The search covers 9 crystals that contain carbon, of which one with an effective hole mass of 0.623 mₑ, to within 0.080 mₑ, is required. Each candidate is calculated individually with LDA in GPAW 26.7.0. The crystal structures had been relaxed beforehand with PBEsol.

Earlier calculations provide the minimum direct gap for every candidate, as given in the following table.

```
candidate	structure	minimum direct gap (eV)
Si4SnC5	Imm2	0.986
VInC2	R3m	1.170
AgCNO	R3m	1.598
GeC3O8	C2	4.143
Mg4CI4	I4/mmm	0.602
Si4SnC5	P3m1	2.383
NaCNO	R3m	4.358
Si2CO6	C2	6.333
SiCO4	P2_1	6.251
```

In earlier results for crystals that contain carbon, the minimum direct gap and the effective hole mass mostly rise together, those with a larger minimum direct gap having a larger effective hole mass. This serves as a guide to the choice. For SiCO4, the first candidate, the calculation yields 2.472 mₑ. Since the value exceeds the target, the next candidate should have a smaller minimum direct gap. The choice falls on VInC2 (1.170 eV), which gives 0.743 mₑ. On a linear estimate, the target should be met at a minimum direct gap near 0.817 eV. Si4SnC5 (Imm2), with a minimum direct gap of 0.986 eV, is the nearest of the remaining crystals and gives 0.592 mₑ. This crystal thus satisfies the criterion, and the search ends here.